The minimum direct gap of crystals of four elements and the choice of a candidate

Calculations with optB88-vdW in VASP are made for one candidate after another, to find which of 11 crystals of four elements has a minimum direct gap of 3.818 eV within 0.200 eV. Structural relaxation had been carried out earlier with r2SCAN+D3(BJ), not with the method of these calculations.

The following table lists the mean atomic mass of each candidate, which is already known.

```
candidate    structure  mean atomic mass (u)
NaHf2HO5            Cm                  51.2
NaTi2HO5            Cm                  22.2
SnH9C3I         P2_1/m                  20.8
AlB3AsN3          Pmm2                  22.0
Al2Ga6TeSe7       P3m1                  72.0
SnH9C3Cl        P2_1/m                  14.2
La2SeCl2F2        R-3m                  66.5
SeC2S2N2          Pnma                  27.9
SnH9C3Br        P2_1/m                  17.4
InB3AsN3          Pmm2                  33.0
Zr2Hf3Se7S3       P3m1                  91.1
```

Earlier results for crystals of four elements show that those with a higher mean atomic mass mostly have a smaller minimum direct gap. This guides the choice of candidates.

The search begins with SnH9C3Br. Its minimum direct gap is calculated as 4.359 eV. This is too high, so a crystal with a higher mean atomic mass is taken next: SeC2S2N2, whose mean atomic mass is 27.9 u. It gives 2.299 eV. By a linear estimate from the last two results, the target corresponds to a mean atomic mass of about 20.2 u. The nearest remaining candidate is SnH9C3I, at 20.8 u. It gives 3.923 eV. The crystal therefore meets the requirement, and the search stops after three runs.